Which pressure brings ThFe2 (cubic Laves) to the desired density

The question was at which pressure the density of ThFe2 (cubic Laves) comes to 11.863 g/cm³, within 0.060 g/cm³. I answered it by calculations with r2SCAN in VASP. As it stands, we can compute results at 0, 3, 6, 9 and 12 GPa and at no other settings.

A first run at 0 GPa gave a value of 10.949 g/cm³. With the result too low, I relied on the fact that pressure raises the density. That points towards 6 GPa, which gave 11.570 g/cm³.

On a straight line through the two latest runs, the target falls at about 8.8 GPa. The run at 9 GPa, the closest available, gave 11.845 g/cm³. With this result the target is met within the tolerance, after three runs.